## The biaxial strain in the (10-10) plane at which Ga5InN6 (P31m) reaches a target density

We ask at which biaxial strain in the (10-10) plane the density of Ga5InN6 (P31m) reaches 6.543 g/cm³, within 0.020 g/cm³. We answer this with PET-MAD-S 1.6+D3(BJ) calculations in UPET 0.3.1. Calculations are available only at -2, -1, 0, +1 and +2 %.

Our first run uses −1 % and returns 6.454 g/cm³. The current result is too low. It is known that stretching a crystal usually lowers its density. This points to −2 %, which yields 6.535 g/cm³. This is within the tolerance, so no further run is needed.